The search covers 12 crystals that contain barium, and ends when a candidate with a formation energy of -3.291 eV/atom, within 0.080 eV/atom, is found. Each PBEsol calculation is done in VASP. Each candidate's mean atomic mass is available beforehand and is given in the table.

\begin{tabular}{lrr}
\hline
candidate & structure & mean atomic mass (u) \\
\hline
BaSrZrNbO6 & Pmmm & 51 \\
BaSrMn2O6 & P4/mmm & 43 \\
Ba2LuRuO6 & Fm-3m & 65 \\
BaPtS3 & P6\_3/mmc & 86 \\
BaCO3 & R3m & 39 \\
Ba2VSbO6 & Fm-3m & 54 \\
BaAuTeF & P4/nmm & 120 \\
BaNi4Si2Pb & P-6m2 & 79 \\
BaHgS2 & R-3m & 101 \\
BaSrTi2O6 & Amm2 & 42 \\
Ba2LaCo3O7 & Pmmm & 54 \\
BaZrGe2O7 & Imma & 44 \\
\hline
\end{tabular}

In earlier results for crystals that contain barium, those with a higher mean atomic mass have mostly had a higher formation energy. This trend, which holds for crystals that contain barium, is used to guide the choice.

Starting with Ba2VSbO6, the result is -2.388 eV/atom.

The value is above the target. The next candidate has a lower mean atomic mass: BaSrTi2O6, at 42 u, which gives -3.251 eV/atom.

This crystal is therefore the one that was looked for, and no further candidates need checking.